This search looks for a crystal with a band gap of 0.55 eV, within 0.10 eV, among 14 crystals that contain indium. The band gap is calculated with PBEsol in Quantum ESPRESSO 7.5, one candidate at a time.

For all candidates, the mean atomic mass is known in advance. It is listed in the following table.

| candidate | structure | mean atomic mass (u) |
|---|---|---|
| Mg2In2HgPb | Pm | 114.34 |
| SrMg2In | P4/mmm | 62.76 |
| InBP2 | R-3m | 46.89 |
| Y2Sc5InN8 | C222 | 39.34 |
| Al6Ga4In2As3P9 | P1 | 48.91 |
| LiInS2 | R-3m | 46.47 |
| AlGa3InAsP4 | Cm | 54.98 |
| Al2Ga5InN8 | I-4m2 | 39.34 |
| Na3LiVInO6 | P1 | 28.14 |
| AlIn3Pt2 | Cmmm | 126.93 |
| NaLiIn2Se4 | I-4 | 71.93 |
| GaIn2SbP2 | P3m1 | 80.51 |
| In2PbO4 | Ama2 | 71.55 |
| NaInSi | P4/nmm | 55.30 |

For crystals that contain indium, earlier results show a trend. Where the mean atomic mass is higher, the band gap is mostly smaller. The choice of candidates follows this trend.

Candidate one is GaIn2SbP2. It yields 0.00 eV. The value is too low. In2PbO4 is calculated next, because its mean atomic mass of 71.55 u is lower. The result is 2.39 eV. From the two latest results, a linear estimate puts the target at a mean atomic mass of 78.45 u. The next candidate is NaLiIn2Se4, whose mean atomic mass is 71.93 u. The calculation gives 1.52 eV. The interval for the wanted mean atomic mass is now bounded by 71.93 u and 80.51 u. This interval follows from the results so far and the search rule. No untried candidate lies inside it, so the search ends here. In total, three runs were made. The nearest value came from GaIn2SbP2, at 0.00 eV.